Starting from 16 crystals that contain iodine, candidates were calculated one by one with PBE+D3(BJ) in VASP to find one with a band gap of 2.354 eV, within 0.100 eV. Earlier calculations had already given the volume per atom for every candidate, as shown in the following table.

| candidate | structure | volume per atom (Å³) |
|---|---|---|
| La2PI2 | P-3m1 | 34.23 |
| LaAsI6 | R3 | 40.94 |
| MgI2 | R-3m | 33.58 |
| NbBiP2I2 | P2/m | 27.38 |
| ZnHgI4 | P-4m2 | 37.79 |
| TiSnP2I2 | Pm | 25.61 |
| ScAuI4 | C2/m | 34.80 |
| As2Te2ICl | P3m1 | 28.55 |
| InAgIBr | P3m1 | 40.37 |
| Al2GePbI2 | P3m1 | 27.82 |
| BiI3 | P-3 | 45.25 |
| InAuI4 | P-3m1 | 33.45 |
| NbSbAs2I2 | P-6m2 | 28.05 |
| ZrHfI4Cl4 | P2 | 34.29 |
| TiIN | Pmmn | 20.43 |
| Be2IBr3 | Cm | 28.45 |

For crystals that contain iodine, earlier results indicated that the band gap is mostly larger where the volume per atom is larger. This was used to pick candidates.

The first candidate was As2Te2ICl, with a band gap of 0.678 eV. Since the value was too low, ScAuI4 was calculated next, as its volume per atom of 34.80 Å³ was larger. The result was 0.329 eV. ScAuI4 did not follow the rule of thumb, and its result lay further from the target. The volume per atom was thus not all that counted, and the search went on. To raise the value, a larger volume per atom was needed. BiI3, with a volume per atom of 45.25 Å³, came next and gave 2.391 eV. The search ended here, since this crystal was the one being looked for.